To find the share of Al replaced by Sc giving AlN (P4_2/mnm) a mean nearest-neighbour distance of 1.862 Å (tolerance 0.010 Å), a series of r2SCAN calculations was carried out in the unnamed plane-wave code. The settings open to calculation are limited to 0, 25, 50, 75 and 100 %.

Starting at 75 %, the result is 1.996 Å. This lies above the target. To establish the direction, a second run is carried out at 25 %, which gives 1.897 Å.

A straight line through the last two runs reaches the target at about 7 %. The nearest available setting is 0 %, which gives 1.863 Å. That is close enough to the target of 1.862 Å, and the search stops after three runs.